Runs with HSE06 in the unnamed plane-wave code are used to pin down the share of F replaced by O at which the maximum gap near the Fermi level of MgF2 (rutile) equals 4.39 eV, to within 0.02 eV. Runs can only be done at 0, 3.12, 6.25 and 12.5 %. Nothing in between is available.

A first calculation at 12.5 % comes out at 4.04 eV. Value too low on the first run, at the limit of the range. With only one side left to try, 3.12 % is the obvious next step. It returns 4.44 eV. Between 3.12 % and 12.5 % the value passes the target, so 6.25 % is tried next. Result: 4.39 eV. Inside the tolerance, so no further runs are needed. Three runs in all.